**Finding the strain along [1-100] under uniaxial stress that gives WSe2 (P6_3/mmc) a desired mean nearest-neighbour distance**

At which strain along [1-100] under uniaxial stress does the mean nearest-neighbour distance of WSe2 (P6_3/mmc) come to 2.5207 Å, within a tolerance of 0.0001 Å? To answer this, a series of GFN1-xTB calculations was run in tblite. Calculations are available only at -1.6, -0.8, 0, +0.8 and +1.6 %, so the answer can be given only in terms of these settings.

A first calculation at 0 % gives a value of 2.5198 Å. It is established that stretching a crystal usually moves its atoms apart. As the value found up to this point is too low, the search continued at +0.8 %, where the calculation gave 2.5203 Å. A linear estimate based on the last two runs puts the target near +1.44 %. Since the closest setting available is +1.6 %, the run is made there, with a result of 2.5209 Å. The search ends without a setting that meets the tolerance. The target of 2.5207 Å lies between the results at the neighbouring settings +0.8 % and +1.6 %, yet neither comes close enough, the nearer being +1.6 % with 2.5209 Å. A straight line between the two results would reach the target at about +1.33 %.

The table below summarises these runs, each listed in its place in the sequence of the work.

```json
[
  {"strain (%)": 0, "mean nearest-neighbour distance (Å)": 2.5198},
  {"strain (%)": 0.8, "mean nearest-neighbour distance (Å)": 2.5203},
  {"strain (%)": 1.6, "mean nearest-neighbour distance (Å)": 2.5209}
]
```